This section describes a search for the strain along [001] under uniaxial stress that brings the band gap of LiCl (rock salt) to 6.378 eV, with a tolerance of 0.005 eV. All runs use PBEsol in Quantum ESPRESSO 7.5. Only the settings -1.6, -0.8, 0, +0.8 and +1.6 % are available for runs.

The initial setting is -0.8 %, for which the calculation gives 6.365 eV. The result is too low, and one run does not show which way the setting should be changed. A second run is therefore made at 0 %, giving 6.349 eV. From a linear estimate based on the last two results, the target is expected near -1.45 %. The closest setting that can be used is -1.6 %, where 6.379 eV is obtained. The target is thereby met within the tolerance, so no further runs are made.